To find the biaxial strain in the (001) plane that gives KLaTi2O6 (I-42m) a mean nearest-neighbour distance of 2.0947 Å (within 0.0010 Å), we ran a series of PBEsol calculations in GPAW 26.7.0. For this question, the choice is limited to -1.5, 0, +1.5 and +3 %, since those are the only settings at which runs are possible.

We start at 0 %. This gives 2.0808 Å.

The current value is too low, and stretching a crystal usually moves its atoms apart. This points to +1.5 % as the next setting. The run gives 2.0877 Å.

From a linear estimate through the last two points, the target should be reached at roughly +3.0 %. Running at the nearest setting, +3 %, gives 2.0944 Å.

This falls inside the tolerance, so no further runs are needed. In total the search took three runs.